For Zn2SeS (P-4m2), the biaxial strain in the (001) plane giving a volume per atom of 21.06 Å³, with a tolerance of 0.02 Å³, was searched for. The calculations were carried out at the PBEsol level using ABINIT. Calculations can be performed only at the following settings: 0, +1, +2 and +3 %.

The first run, at 0 %, gave 20.74 Å³. A value that is too low has been obtained up to this point. Since stretching a crystal usually gives it more volume, the setting +2 % is selected next, and the result is 21.06 Å³. The target of 21.06 Å³ is thus met within the tolerance, and the search is ended after two runs.